# A crystal with a chosen density among crystals of three elements

Among 11 crystals of three elements, which one has a density of 9.135 g/cm³ to within 0.300 g/cm³? I find out by calculating candidates one by one with SevenNet-l3i5, in SevenNet 0.13.0.

Known beforehand is the mean atomic mass of each candidate. It is listed here.

```
candidate,mean atomic mass (u)
Ca5S4O (I4/mmm),34.5
NiRuSi (half-Heusler),62.6
BiAsSe4 (I4_1/a),100.0
Al3RhRu2 (P-3m1),64.3
GeSeO (P2_13),55.9
NiPtS2 (Pmmm),79.5
Hf4CdPd (C2/m),155.5
Co2NiGe (Heusler),62.3
MgHf4Pt (C2/m),155.6
Pd5PtSn8 (P2/m),119.8
SiGe3C2 (P6_3/mmc),45.0
```

Earlier results for crystals of three elements show that those with a higher mean atomic mass mostly have a higher density, and I use this to guide the choice.

The first candidate is BiAsSe4, and its density comes out as 6.210 g/cm³. To bring the value up I take MgHf4Pt, whose mean atomic mass of 155.6 u is higher. It yields 12.551 g/cm³. Drawing a straight line through the two latest results, I expect the target at a mean atomic mass of roughly 125.6 u. Among those left, Pd5PtSn8, at 119.8 u, is nearest, and I obtain 9.124 g/cm³. This crystal fits 9.135 g/cm³, and it ends the search after three runs.